We looked for a crystal with a maximum gap near the Fermi level of 3.68 eV, within 0.10 eV, among 13 strontium-doped crystals that contain oxygen. Each candidate was calculated in turn with PBEsol in VASP. Previous calculations supplied the change in volume per atom of all candidates, which are set out in the following table.

| candidate | crystal structure | defect | change in volume (%) |
|---|---|---|---|
| LaMg2TaO6 | R-3 | Sr-doped, cell of 40 atoms | 0.29 |
| K3NaS2O8 | P-3m1 | Sr-doped, cell of 42 atoms | 3.03 |
| BaZrO3 | cubic perovskite | Sr-doped, cell of 40 atoms | −0.50 |
| KClO3 | R3m | Sr-doped, cell of 35 atoms | −3.27 |
| BaTiO3 | Amm2 | Sr-doped, cell of 30 atoms | −1.41 |
| Ba2ZrTiO6 | Fm-3m | Sr-doped, cell of 40 atoms | −0.55 |
| LaCuO2 | R-3m | Sr-doped, cell of 32 atoms | 0.39 |
| LaNbO4 | C2/c | Sr-doped, cell of 24 atoms | 2.38 |
| MgO | rock salt | Sr-doped, cell of 54 atoms | 3.42 |
| LaCrO3 | R-3c | Sr-doped, cell of 40 atoms | −0.65 |
| Ba2ZrPbO6 | Fm-3m | Sr-doped, cell of 40 atoms | −0.49 |
| NaScO2 | R-3m | Sr-doped, +4.5% biaxial strain in the (0001) plane, cell of 28 atoms | 1.43 |
| Sc2Si2O7 | C2/m | Sr-doped, cell of 33 atoms | 3.45 |

In choosing among the candidates, use was made of earlier results for strontium-doped crystals that contain oxygen: those with a larger change in volume per atom had mostly shown a larger maximum gap near the Fermi level. For Sr-doped Sc2Si2O7, the first candidate, the maximum gap near the Fermi level was 4.54 eV. Since the result was too high, the search moved to Sr-doped LaNbO4, a crystal with a smaller change in volume per atom of 2.38 %. Its value was 4.17 eV. A straight line through the last two results put the target at a change in volume per atom of about 0.96 %. Of the candidates left, Sr-doped NaScO2 came nearest, at 1.43 %, and it gave 3.85 eV. By a linear estimate through the last two results, the target lay at a change in volume per atom of about 0.93 %. Of those not yet calculated, Sr-doped LaCuO2, at 0.39 %, came closest. It gave 2.49 eV. The search ended without a match. Taken together with the rule that had guided it, the results indicated that the desired crystal would have its change in volume per atom between 0.39 % and 1.43 %, yet none of the candidates still untried fell within that range. The nearest value obtained was that of Sr-doped NaScO2, at 3.85 eV.